This search covers 14 crystals of four elements. It seeks a formation energy of -0.6869 eV/atom (tolerance 0.1000 eV/atom) and calculates it with PBEsol in VASP 6.6.1 for one candidate at a time. The table gives the known mean atomic mass for every candidate.

```
candidate    structure  mean atomic mass (u)
InCu3Au3Sn5       P3m1                124.16
CsKPt4Se6          R3m                118.85
HfTiBC              Pc                 62.29
Ba3Si6N2O12        P-3                 34.80
Ru2SnSeS2           Pc                 77.32
SrW2PbO8           I-4                 65.87
LaScBe2O5           Cc                 31.32
Sr2HfPbO6        Fm-3m                 65.69
Ba2WPbO6          I4/m                 76.17
LiAgCS3             Cc                 37.17
In4AsPN2            Pm                 74.15
GaIn3Cu4O8        C2/m                 49.77
MgHfAl2O6        I-42m                 35.28
NaTa2AgO6         Amm2                 58.88
```

The choice is guided by earlier results for crystals of four elements: where the mean atomic mass is higher, the formation energy is mostly higher as well. Ba2WPbO6 is run first and yields -2.4285 eV/atom. The result falls short, so the search moves to a higher mean atomic mass: InCu3Au3Sn5 (124.16 u) yields -0.1354 eV/atom. On a straight line through the last two points, the target lies near a mean atomic mass of 112.62 u. CsKPt4Se6 (118.85 u) is nearest and yields -0.6308 eV/atom. That matches the target of -0.6869 eV/atom, so this is the crystal sought. The search ends after three runs.